Target minimum direct gap of HfSn2S6 (P-3m1): determination of the biaxial strain in the (0001) plane

At which biaxial strain in the (0001) plane does the minimum direct gap of HfSn2S6 (P-3m1) reach 1.92 eV, within 0.01 eV? Calculations with r2SCAN+D3(BJ) in VASP answer this. The accessible settings are limited to -3, -2, -1 and 0 %.

A first run at 0 % yields 2.03 eV. Since the first run, at an extreme setting, came out too high, only the settings on one side remain. Setting -2 % follows and gives 1.92 eV. The result is within the tolerance, so the search stops here, after two runs.